Our goal is a crystal with an interlayer binding energy of 0.2836 J/m², within 0.0100 J/m², chosen from 10 sheets that contain sulfur. The calculations use PBE+D3(BJ) in VASP 6.6.1, and we run them for one candidate at a time.

Here are the candidates together with their layer spacings, taken from earlier calculations.

| candidate | form | layer spacing (Å) |
|---|---|---|
| WSeS | parallel, Se over W | 6.2650 |
| TaS2 | parallel, S over a hollow | 5.9800 |
| SiSeS | turned 180°, Se over Se | 5.9005 |
| NbS2 | turned 180°, S over a hollow | 5.8113 |
| SnSeS | turned 180°, S over S | 5.9901 |
| PtS2 | parallel, S over a deeper S | 4.7953 |
| TaTeS | parallel, S over S | 6.2586 |
| Al2SeS | parallel, Se over Al | 8.0191 |
| GaInS2 | turned 180°, S over a hollow | 7.8804 |
| BiSbTe2S | turned 180°, Te over Te | 10.7796 |

Earlier results for sheets that contain sulfur show that those with a larger layer spacing mostly have a lower interlayer binding energy. We can use this to guide our choice among the candidates. First we take SiSeS, for which the interlayer binding energy is 0.3460 J/m². To bring the value down, a crystal with a larger layer spacing is needed. WSeS, with a layer spacing of 6.2650 Å, gives 0.5340 J/m². With WSeS, the value went the wrong way, even though the rule of thumb suggested otherwise. This shows that the layer spacing alone does not decide the result. The search goes on. To bring the value down, a crystal with a larger layer spacing is needed. GaInS2, with a layer spacing of 7.8804 Å, gives 0.2849 J/m². This matches the target of 0.2836 J/m², so this crystal is the one we were looking for. The search took three runs.